The task: among 11 crystals that contain nitrogen, find one with a volume per atom of 15.943 Å³, give or take 0.300 Å³. Each candidate is calculated separately with PW91, using SIESTA. For every candidate the mean atomic mass is already known. Here it is:

\begin{tabular}{lrr}
\hline
candidate & structure & mean atomic mass (u) \\
\hline
Sc2Al3GaN6 & P3m1 & 27.05 \\
GaInN2 & P3m1 & 53.14 \\
InBN2 & R3m & 38.41 \\
BN & wurtzite & 12.41 \\
Sc5Sb2N7 & I-4m2 & 40.45 \\
TiN & rock salt & 30.94 \\
Ti2CN & P4/mmm & 30.44 \\
K10IN3 & P-6m2 & 39.99 \\
Zr2HfCN2 & I4mm & 66.83 \\
TiVCN & R3m & 31.21 \\
Al4Ga3As2N5 & R3m & 38.36 \\
\hline
\end{tabular}

This trend holds for crystals that contain nitrogen in earlier results: a higher mean atomic mass mostly comes with a larger volume per atom. It helps us decide which candidate to try.

We start with TiVCN, which gives 9.415 Å³. This is too low, so a crystal with a higher mean atomic mass is chosen next: Sc5Sb2N7, with a mean atomic mass of 40.45 u. It gives 16.094 Å³. So this crystal is the one we were looking for.